Find the share of Ti replaced by Hf that brings the band gap of TiO2 (P4_2/mnm) to 3.2 eV within 0.1 eV. Calculations use LAK in VASP. Structural relaxation had been carried out beforehand with PBEsol. Restrict the search to 0, 25, 50, 75 and 100 %, since these are the only settings at which runs can be carried out.

Run 1 at 0 %: 2.4 eV. Since the first run was already at an end of the range and came out too low, all remaining settings lie on one side. 25 % is next and gives 2.5 eV. Since the last step did not go far enough, 50 % is tried next, giving 2.9 eV. Linearly, the target would lie at about 69 %. The closest setting available is 75 %. It gives 3.2 eV. This is within the tolerance of the target, so the search ends here.